Setting the formation energy of TaNb4N5 (Amm2) by share of N replaced by C

Which share of N replaced by C gives TaNb4N5 (Amm2) a formation energy of -0.68 eV/atom? A deviation of up to 0.06 eV/atom is accepted. The formation energy is calculated with PBE in SIESTA 5.4.2. The choice of setting is limited to 0, 40, 60, 80 and 100 %.

The first setting tried is 0 %. It yields -1.39 eV/atom. The result is too low, and the first run sat at the edge of the range. So only one direction is left. Running 60 % gives -0.71 eV/atom. This meets the target, -0.68 eV/atom, within the tolerance. The search took two runs.